### Screening crystals with the Heusler structure for a crystal with a given lattice parameter a

Suppose we need a crystal with a lattice parameter a of 6.178 Å, within 0.020 Å, from a set of 10 crystals with the Heusler structure. Calculations with rev-vdW-DF2 in VASP are done for one candidate after another.

The mean atomic mass of each candidate is already known and is listed below.

| candidate | mean atomic mass (u) |
|---|---|
| TiNi2Sn | 71 |
| Cu2AgRh | 84 |
| BeFeCo2 | 46 |
| TiGaNi2 | 59 |
| LiIn2Sn | 89 |
| LiPd2Sn | 85 |
| TiAlNi2 | 48 |
| ZnCu2Pd | 75 |
| TiInNi2 | 70 |
| TiZnNi2 | 58 |

In earlier results for crystals with the Heusler structure, the mean atomic mass and the lattice parameter a mostly rise together, those with a higher mean atomic mass having a larger lattice parameter a. We follow this trend in choosing.

The search opens with ZnCu2Pd, whose lattice parameter a is 5.940 Å. That falls short, so a crystal with a higher mean atomic mass is next. For Cu2AgRh, with a mean atomic mass of 84 u, we find 6.016 Å. Being below the target, this points to a higher mean atomic mass, so we try LiIn2Sn at 89 u. It yields 7.380 Å. Joining the two most recent results by a straight line, the target should lie at a mean atomic mass of roughly 85 u. We therefore try LiPd2Sn (85 u) and obtain 6.304 Å. Here the search comes to an end without success. According to the guiding rule and the values computed so far, the wanted crystal should have a mean atomic mass from 84 u to 85 u, but no untried candidate lies in that range. The nearest result was that of LiPd2Sn, 6.304 Å.